## Selection of a crystal by minimum optical phonon frequency from crystals of space group P3m1

We screen 16 crystals of space group P3m1 for a minimum optical phonon frequency of 46 cm⁻¹, within 3 cm⁻¹, calculating one candidate after another with PBE in GPAW.

Earlier calculations provide the mean nearest-neighbour distances below for the candidates.

```
candidate  mean nearest-neighbour distance (Å)
ZnSnSeS                                  2.525
HfTaC                                    2.232
La2LuYO6                                 2.312
Ge5Sn3                                   2.583
ZnSnN2                                   2.060
GaInBi2                                  2.836
Na3Li3Sb2                                2.943
ZnSiN2                                   1.795
InBSbAs                                  2.301
GaBP2                                    2.097
GaBSbAs                                  2.292
ZnGeN2                                   1.899
Na3Li3Bi2                                3.009
LiCrAsI                                  2.677
InAgAu3                                  2.784
Al3AsP2                                  2.401
```

Earlier results for crystals of space group P3m1 show that those with a larger mean nearest-neighbour distance mostly have a lower minimum optical phonon frequency, which guides the choice. We start with Na3Li3Sb2, which gives 42 cm⁻¹. The value is below the target. A candidate with a smaller mean nearest-neighbour distance, InAgAu3 at 2.784 Å, gives 48 cm⁻¹. This lies within tolerance, so this crystal is the one sought.